**Finding the biaxial strain in the (11-20) plane at which AlAgO2 (P6_3/mmc) reaches a target maximum zone-centre phonon frequency without LO shift**

At what biaxial strain in the (11-20) plane does AlAgO2 (P6_3/mmc) reach a maximum zone-centre phonon frequency without LO shift of 816.59 cm⁻¹, within 2.00 cm⁻¹? Calculations with r2SCAN in the unnamed code can answer that, as follows. Only the following settings can be run: -1.5, -0.75, 0, +0.75 and +1.5 %.

I started at +1.5 %, which gives 786.37 cm⁻¹. At an end of the range, the first value was too low. There is nothing further out to try, so the search steps inward to +0.75 %, where the value is 796.39 cm⁻¹.

Fitting a straight line to the last two runs gives roughly -0.76 %. Taking the nearest available setting, -0.75 %, the result is 817.57 cm⁻¹. That is within tolerance of the target, so the search stops here.

Below is a summary of the runs discussed so far, listed in the order they were done.

```json
[
  {"strain (%)": 1.5, "max. phonon at Γ, no LO shift (cm⁻¹)": 786.37},
  {"strain (%)": 0.75, "max. phonon at Γ, no LO shift (cm⁻¹)": 796.39},
  {"strain (%)": -0.75, "max. phonon at Γ, no LO shift (cm⁻¹)": 817.57}
]
```